Our question concerns BaCoSO (Cmcm): which biaxial strain in the (100) plane yields a volume per atom of 20.5 Å³ within 0.1 Å³? We proceed by running PET-OMat-S calculations in UPET 0.3.1. Calculations are available only at -2, -1, 0, +1 and +2 %, so the answer has to be one of these settings.

We begin at 0 % and obtain 20.2 Å³.

At present the result is too low. We know that stretching a crystal usually gives it more volume, and this points towards +2 %. That setting gives 20.8 Å³.

Fitting a straight line to the last two runs puts the target at about +1.0 %. We take +1 %, as close as we can get, and find 20.5 Å³.

This lies within the tolerance, so 20.5 Å³ counts as reached after three runs in total.